**The formation energy of LaNi5 (P6/mmm) as a function of share of Ni replaced by Pt**

We want to find the share of Ni replaced by Pt at which the formation energy of LaNi5 (P6/mmm) comes to -0.613 eV/atom, to within 0.020 eV/atom, and use PBE calculations in GPAW 26.7.0 for this purpose. Runs exist for 0, 20, 60, 80 and 100 % and for no other settings, so the question has to be answered on this grid.

At 100 %, the starting point, the result is -0.741 eV/atom.

Since the first run, made at the end of the range, gave a value that was too low, every setting that could raise it lies on the same side. We take 60 % next and find -0.605 eV/atom. With this value inside the tolerance, the search is complete after two runs.